To find the biaxial strain in its plane at which the ionisation energy of GaTe (single layer) is 5.286 eV, within 0.005 eV, I ran a series of calculations with PBEsol in VASP. I should add that I can only run the calculations at 0, +1.5, +3 and +6 % and at nothing in between.

My starting point was +6 %, and the result there was 5.235 eV. With the first run at the very end of the range and its value too low, there was just one direction left to go. +1.5 % came next and gave 5.287 eV. Since this lies within the tolerance, the search was complete after two runs.